Finding the biaxial strain in the (110) plane that gives Ga2BiAs (P-4m2) a target volume per atom

We look for the biaxial strain in the (110) plane that brings the volume per atom of Ga2BiAs (P-4m2) to 26.92 Å³, with a tolerance of 0.03 Å³. Each run uses r2SCAN in GPAW. Only the settings -2.25, -1.5, -0.75 and 0 % are available for runs.

The search begins at 0 %, which gives 27.13 Å³. The current value is too high. From physics we know that stretching a crystal usually gives it more volume, so -1.5 % is the sensible next choice. It yields 26.69 Å³. A straight line through the two latest points meets the target at roughly -0.72 %. At -0.75 %, the nearest setting, the result is 26.92 Å³. That meets the target within the tolerance. The search ends here, after three runs.

The table below lists every run described above, in the order in which they were made.

| strain (%) | volume per atom (Å³) |
|---|---|
| 0 | 27.13 |
| -1.5 | 26.69 |
| -0.75 | 26.92 |